**Finding the biaxial strain in the (0001) plane that gives Bi5SbTe7Se2 (P3m1) a target density**

Question: at which biaxial strain in the (0001) plane does the density of Bi5SbTe7Se2 (P3m1) reach 7.342 g/cm³, within 0.005 g/cm³? Calculations with r2SCAN+D3(BJ) in the unnamed plane-wave code answer it. Calculations can be done at -0.5, 0, +0.5 and +1 % and at no other settings.

A first run at 0 % yields 7.403 g/cm³.

The value so far is too high. Since stretching a crystal usually lowers its density, the next run uses +1 %, which gives 7.341 g/cm³.

The target, 7.342 g/cm³, is reached within tolerance, so the search ends here after two runs.